For Ni2CuSn (Amm2), the aim is a mean nearest-neighbour distance of 2.5765 Å, within 0.0004 Å. The shear strain between [010] and [001] is varied, and each setting is calculated with PBE in the unnamed code. Calculations are available only at 0, +1.12, +2.25 and +3.38 %.

The initial run is made at +3.38 % and gives 2.5676 Å.

The first run used an extreme setting, and its value was too low. Only settings on one side therefore remain. The next run uses +2.25 %. It gives 2.5714 Å.

A straight line through the last two runs reaches the target at about +0.7 %. The nearest available setting is +1.12 %, which gives 2.5746 Å.

A linear estimate from the last two results points to about +0.4 %. The closest setting that can be used is 0 %. It yields 2.5766 Å.

This meets the target of 2.5765 Å within the tolerance. Four runs were needed in total.